Task: find which of 11 crystals that contain scandium has a band gap of 3.66 eV within 0.10 eV, calculating the band gap with PBEsol in VASP for one candidate at a time. From earlier calculations, the candidates have the following volumes per atom.

| candidate | volume per atom (Å³) |
|---|---|
| Sc3Al (P6_3/mmc) | 20.96 |
| ScAl2N3 (Cmc2_1) | 11.48 |
| Sc3Al (Cu3Au type) | 20.97 |
| ScGa3P4 (Cmmm) | 17.07 |
| ScBr (rock salt) | 20.73 |
| ScGaI6 (P-1) | 40.20 |
| YScO3 (P6_3/mmc) | 13.30 |
| ScAl7N8 (P3m1) | 10.88 |
| ScAl2As3 (P3m1) | 24.46 |
| ScGa7N8 (Cm) | 11.72 |
| ScAl3N4 (Cmc2_1) | 11.28 |

Guide: for crystals that contain scandium, earlier results show a smaller band gap mostly where the volume per atom is larger.

For YScO3, tried first, the band gap comes out at 3.20 eV.

Too low, hence ScAl7N8, with volume per atom 10.88 Å³, which is smaller. It gives 3.95 eV.

A straight line through the last two results puts the target at a volume per atom of about 11.82 Å³. Nearest among those left is ScGa7N8 (11.72 Å³), which gives 2.14 eV.

The result is too low. ScAl3N4, with the smaller volume per atom of 11.28 Å³, follows and gives 3.61 eV.

So this crystal is the one sought.